Find, among 10 crystals that contain oxygen, one with a band gap of 3.53 eV within 0.10 eV. Each candidate is calculated in turn with PBE+rVV10L in VASP.

Start from mean nearest-neighbour distance, known for each candidate from earlier calculations.

| candidate | mean nearest-neighbour distance (Å) |
|---|---|
| SrCaHfRuO6 (I-4) | 2.1078 |
| Sr2TiSnO6 (P4/mmm) | 2.1421 |
| ZrPbBr2O2 (P4mm) | 2.5089 |
| K3AuO (Pm-3m) | 2.8485 |
| Ge2CO6 (C2) | 1.5574 |
| Ba2TiRuO6 (Fm-3m) | 2.1641 |
| InWO3 (cubic perovskite) | 2.1655 |
| CrO3 (Ama2) | 1.6273 |
| GeSn3O8 (C2/m) | 1.9844 |
| Hf2N2O (Cmc2_1) | 1.9826 |

For crystals that contain oxygen, earlier results show that those with a larger mean nearest-neighbour distance mostly have a smaller band gap, so the choice follows mean nearest-neighbour distance. Calculating SrCaHfRuO6 first yields a band gap of 0.00 eV. To bring the value up, we choose a smaller mean nearest-neighbour distance. Ge2CO6 has 1.5574 Å and gives 3.51 eV. This is the one looked for. It agrees with 3.53 eV within the tolerance.